Among 8 films that contain indium, we look for one with a surface energy of 0.28 J/m² within 0.04 J/m². r2SCAN calculations in the unnamed plane-wave code handle one candidate after the other.

Earlier calculations give the mean nearest-neighbour distance of each candidate, listed below.

```
candidate           crystal structure   film  mean nearest-neighbour distance (Å)
InSn(010)                        C2/m  6.7 Å                                 3.15
In5Sb2P3(100)                    Imm2  6.5 Å                                 2.60
AlInBAs3(100)                    Imm2  9.6 Å                                 2.31
GaIn2P3(11-20)                   P3m1  6.1 Å                                 2.43
Sc3In2N5(100)                    C2/m  4.6 Å                                 2.11
MgAlInO4(11-20)                   R3m  8.3 Å                                 1.91
InP(11-20)                   wurtzite  8.4 Å                                 2.52
AlIn4Sb3As2(11-20)                R3m  4.5 Å                                 2.63
```

Earlier results for films that contain indium show that those with a larger mean nearest-neighbour distance mostly have a lower surface energy. This guides the choice among the candidates. The search begins with MgAlInO4(11-20), which gives 1.40 J/m². The result exceeds the target. We pick GaIn2P3(11-20), with a larger mean nearest-neighbour distance of 2.43 Å, and obtain 0.77 J/m². Too high, so we choose AlIn4Sb3As2(11-20), whose mean nearest-neighbour distance is larger at 2.63 Å. Its result is 0.41 J/m². That is too high, so the next candidate has a larger mean nearest-neighbour distance: InSn(010), at 3.15 Å. It gives 0.28 J/m². This crystal meets the target, and the search ends.